AlBiO3 (cubic perovskite): setting the maximum zone-centre phonon frequency without LO shift by changing the pressure

At which pressure does the maximum zone-centre phonon frequency without LO shift of AlBiO3 (cubic perovskite) reach 754.8 cm⁻¹, within 3.0 cm⁻¹? Calculations with PBEsol in VASP 6.6.1 answer this. Only the values 0, 2, 4, 6 and 8 GPa can be sampled in the calculations.

A first run at 0 GPa yields 704.7 cm⁻¹. Run one used the outermost setting, and the value came out too low. The remaining settings are all on one side. The search moved to 4 GPa. This run gave 731.2 cm⁻¹. From a straight line through the last two points, the target lies at about 7.6 GPa. The run at 8 GPa gives 756.2 cm⁻¹. The value is within the tolerance. No further runs are needed. The search took three runs.